**Finding the strain along [11-20] under uniaxial stress that gives Al3SbAsP (P3m1) a chosen volume per atom**

The goal is to find the strain along [11-20] under uniaxial stress that gives Al3SbAsP (P3m1) a volume per atom of 24.421 Å³, within 0.030 Å³. Calculations with PBE in VASP 6.6.1 are used for this. We were limited to runs at -2, -1, 0, +1 and +2 %.

The search begins at 0 %. Here the result is 24.684 Å³. So far the result is too high. Since stretching a crystal usually gives it more volume, the next setting should be -1 %. The run with -1 % gives 24.553 Å³. I drew a straight line through the last two results. It meets the target at about -2.0 %. The nearest setting is -2 %, which gives 24.419 Å³. The target of 24.421 Å³ is met within the tolerance. The search took three runs.